The share of I replaced by Cl at which BaIF (P4/nmm) reaches a given density

To find the share of I replaced by Cl at which BaIF (P4/nmm) has a density of 4.88 g/cm³ (within 0.04 g/cm³), calculations were run with PBEsol using GPAW. Calculations exist at 0, 25, 50, 75 and 100 %. Settings in between were not run.

The search starts at 100 %, where the result is 4.67 g/cm³. The search started at one end of the available settings. That first value is too low, so the remaining candidates all lie on one side, and 50 % comes next. Its result is 4.99 g/cm³. From a straight line through the last two points, the target lies at about 67 %. The run at 75 %, which is closest to that, gives 4.89 g/cm³. The result is within the tolerance, so the search stops here.

For reference, every run mentioned so far is collected in the following table in the order it was carried out.

```
share replaced (%)  density (g/cm³)
100                            4.67
50                             4.99
75                             4.89
```